**Target effective electron mass within a set of crystals that contain scandium**

Using VASP 6.6.1 with PBE, the effective electron mass is calculated for candidates from 12 crystals that contain scandium, one at a time, until one reaches 3.58 mₑ within 0.04 mₑ. The band gap of each candidate is known from earlier calculations and is listed below.

```
candidate	structure	band gap (eV)
ScGaIn2O6	R-3	2.09
ScGaInN3	C2/c	1.50
ScAlInN3	P-3m1	0.99
LiScBi2O7	C2	0.78
Sc3Al3In2N8	Cm	1.90
ScInN2	C2/c	1.55
YScAl2O6	P3m1	2.98
ScAl3In2N6	P3m1	0.78
ScAl3N4	Pm	3.48
BaSc2TiO6	R32	2.05
ScGa3In2N6	Pm	0.65
ScF3	Pnma	5.70
```

In earlier work on crystals that contain scandium, those with a larger band gap were mostly found to have a larger effective electron mass. Candidates are picked with this in mind.

ScAlInN3 is taken first, and its effective electron mass is 0.40 mₑ.

Since the result is below the target, ScF3 is chosen next for its larger band gap of 5.70 eV. Its result is 3.58 mₑ.

ScF3 gives 3.58 mₑ, close enough to 3.58 mₑ. The search took two runs.